Finding the isotropic strain that gives Ir (fcc) a chosen shortest interatomic distance

We want to know at which isotropic strain the shortest interatomic distance of Ir (fcc) comes to 2.765 Å, allowing a deviation of 0.006 Å. Calculations with PBEsol in the unnamed code give the answer. Keep in mind that the settings are fixed in advance. Only -3, -1.5, -1, -0.5, 0, +0.5, +1, +2, +2.5 and +3 % can be used.

A first calculation at 0 % yields 2.709 Å. To correct a value that is too low, we use the fact that stretching the lattice lengthens the bonds. This leads to +0.5 %, and the run gives 2.723 Å. A linear estimate from the last two runs puts the target near +2.00 %. The nearest setting we can use is +2 %. It gives 2.763 Å. With this result close enough to 2.765 Å, the search ends after three runs.